Let's search 13 crystals that contain carbon for one whose mean nearest-neighbour distance comes to 2.3755 Å, within 0.0100 Å, calculating one candidate at a time with PET-OMat-S in UPET. For every candidate, we already know the mean atomic mass, listed here:

```
candidate          mean atomic mass (u)
NbSi5Ge3C3 (P3m1)                  40.6
Si5Ge4PbC2 (Cm)                    55.2
ZrV2CN2 (P3m1)                     38.9
NbC (P6_3/mmc)                     52.5
NbCrC (P2/m)                       52.3
VSiC2 (P-4m2)                      25.8
Si4GeSnC4 (P3m1)                   35.2
Ge2Sn5C3 (R3m)                     77.5
Si7SnC8 (Cm)                       25.7
Mo2C (P-31m)                       68.0
Cr2Fe2C (P4/mmm)                   45.5
ZrC (zinc blende)                  51.6
Ti4CN3 (Pm-3m)                     30.7
```

Because earlier results for crystals that contain carbon show a higher mean atomic mass mostly paired with a larger mean nearest-neighbour distance, the mean atomic mass guides which candidate to try.

The first candidate is Si4GeSnC4, and it gives 1.9713 Å. This undershoots. The search turns to Ge2Sn5C3, whose mean atomic mass is higher at 77.5 u. The result is 2.3797 Å. This is the crystal that meets 2.3755 Å, and we stop.